### Screening point defects in crystals that contain germanium by change in volume per atom

Which of 10 point defects in crystals that contain germanium has a change in volume per atom of 1.61 %, within 0.30 %? The change in volume per atom is calculated for one candidate at a time, with revTPSS in VASP. Earlier calculations give the distance to the site's neighbours of each candidate. The table lists them.

| candidate | crystal structure | defect | mean distance to neighbours (Å) |
|---|---|---|---|
| Si2GeSn | P-4m2 | As-doped, cell of 32 atoms | 2.453 |
| MnAlGe | P4/nmm | 25% Si | 2.570 |
| SiGe6Sn5 | P3m1 | 16.7% Sb | 2.803 |
| Si5Ge6Sn | P3m1 | 16.7% C | 2.160 |
| SiGe2Sn | P3m1 | 12.5% Bi | 2.735 |
| W2Si3Ge | I4_1md | Sn-doped, cell of 24 atoms | 2.723 |
| WSiGe | I4mm | 20% Ta | 2.678 |
| GeSnSb2 | R3m | 25% Se | 2.760 |
| SiGe3 | P-6m2 | In-doped, cell of 32 atoms | 2.547 |
| Si3GeSn2 | P3m1 | 25% Bi | 2.849 |

Earlier results for point defects in crystals that contain germanium show a trend. Those with a larger distance to the site's neighbours mostly have a larger change in volume per atom. This guides the choice.

First up: Si5Ge6Sn with 16.7% C, with a change in volume per atom of -8.76 %. Below target, so the search turns to a larger distance to the site's neighbours. Sn-doped W2Si3Ge has 2.723 Å and gives 2.71 %. By a straight line through the last two points, the target needs a distance to the site's neighbours near 2.669 Å. WSiGe with 20% Ta is closest, at 2.678 Å, and gives 1.44 %. It meets the tolerance. This crystal is the answer, found after three runs.